Search over share of Ga replaced by Al for GaInSeS (Pm): the effective hole mass should come to 0.257 mₑ within 0.004 mₑ. Calculations: PBE+rVV10L, VASP. The crystal structures had been relaxed with PBE+D3(BJ) before these calculations. Only the settings 25, 50, 75 and 100 % are open for runs.

At 75 % the calculation gives 0.318 mₑ. Too high. One run does not show which way to go, so a second run is made at 25 %: 0.259 mₑ. That lies close enough to the target of 0.257 mₑ, and the search stops here after two runs.